This search looks for a density of 5.711 g/cm³, within 0.090 g/cm³, among 11 crystals that contain zinc. Each candidate is calculated in turn with PW91 in GPAW 26.7.0. We list the candidates together with their known mean atomic masses.

```
candidate	mean atomic mass (u)
ZnS (wurtzite)	49
ZnTe (zinc blende)	96
Zn3CdSe4 (Amm2)	78
KZnF3 (cubic perovskite)	32
ZnHgSiSe4 (I-4)	87
ZnSe (rock salt)	72
Zn2NiAu (Heusler)	97
ZnHgSiS4 (I-4)	60
ZnCd2SeS2 (P3m1)	72
Zn2SeS (R3m)	60
Y2ZnCu (Heusler)	77
```

Previous results on crystals that contain zinc indicate that the density is mostly higher where the mean atomic mass is higher. The search relies on this trend.

We start with Zn3CdSe4, which gives 4.946 g/cm³. The value lies below the target, so we move to a higher mean atomic mass. ZnHgSiSe4 has 87 u and gives 5.388 g/cm³. By a linear estimate, the target corresponds to a mean atomic mass of about 94 u. ZnTe, at 96 u, is the nearest remaining choice. It yields 5.483 g/cm³. Since the value is below the target, we try Zn2NiAu, with a higher mean atomic mass of 97 u. This gives 11.297 g/cm³. A total of four runs did not yield the wanted crystal. The search rule, together with these results, points to a mean atomic mass between 96 u and 97 u. None of the untried candidates has a mean atomic mass within these bounds. The result closest to the target was that of ZnTe, at 5.483 g/cm³.